**Screening of crystals of space group R3 for a given shear modulus**

This search aims to identify, among 14 crystals of space group R3, one whose shear modulus equals 55.80 GPa within 3.00 GPa. The shear modulus of each candidate is computed individually with SevenNet-l3i5 in SevenNet. The volume per atom of each candidate is known from earlier calculations and is listed below.

| candidate | volume per atom (Å³) |
|---|---|
| Ni8Si7Ge | 11.70 |
| Zn2GeSnO6 | 10.85 |
| TiAl9Ni2Pt3 | 15.81 |
| Y3GaO6 | 13.54 |
| Ni4Si3Ge | 11.90 |
| ScGa3O6 | 10.54 |
| Co4SiGe3 | 12.08 |
| ScAl3O6 | 9.46 |
| Li2SnTeO6 | 10.78 |
| Al4GaBi3O12 | 10.91 |
| NaAgBi2O6 | 15.18 |
| Si3Ge3N8 | 10.65 |
| ScTiGa2O6 | 10.77 |
| ScRuBi2O6 | 13.36 |

In earlier results for crystals of space group R3, the volumes per atom and shear moduli mostly move in opposite directions: a larger volume per atom goes with a lower shear modulus. The search draws on this.

The search starts with NaAgBi2O6, for which the calculation gives 15.65 GPa.

To bring the result up, a candidate with a smaller volume per atom is needed. The next calculation is for ScRuBi2O6, with a volume per atom of 13.36 Å³, and gives 38.83 GPa.

A straight line through the last two results puts the target at a volume per atom of about 12.03 Å³. Of the remaining candidates, Co4SiGe3 comes closest (12.08 Å³), and it gives 55.78 GPa.

This lies within the tolerance, and the crystal is accordingly the one being looked for.